Using WC in SIESTA 5.4.2, we go through 11 crystals of space group P-43m one by one, looking for a minimum optical phonon frequency of 17.6 cm⁻¹ within 3.0 cm⁻¹.

Earlier calculations give the volume per atom of each candidate, listed below.

| candidate | volume per atom (Å³) |
|---|---|
| Nb4GeC3 | 16.2 |
| Si3Bi4 | 31.1 |
| Zn3PbTe4 | 32.0 |
| VCu3Te4 | 24.2 |
| AlIn3P4 | 24.5 |
| VCu3Se4 | 21.0 |
| Si4GeC3 | 12.8 |
| Hg3PbTe4 | 36.6 |
| Ta4GeC3 | 16.0 |
| VCu3S4 | 19.0 |
| AlIn3Sb4 | 33.6 |

Among crystals of space group P-43m, a larger volume per atom has mostly gone with a lower minimum optical phonon frequency in earlier results. We use that to guide the choice.

The search begins with Nb4GeC3. Its minimum optical phonon frequency is 108.9 cm⁻¹.

Being too high, this points towards a larger volume per atom. The candidate Si3Bi4, with a volume per atom of 31.1 Å³, gives 37.9 cm⁻¹.

Drawing a straight line through the last two points, the target should sit at a volume per atom near 35.4 Å³. The closest remaining candidate is Hg3PbTe4 at 36.6 Å³, which gives 18.7 cm⁻¹.

That matches the target of 17.6 cm⁻¹, and the search ends after three runs.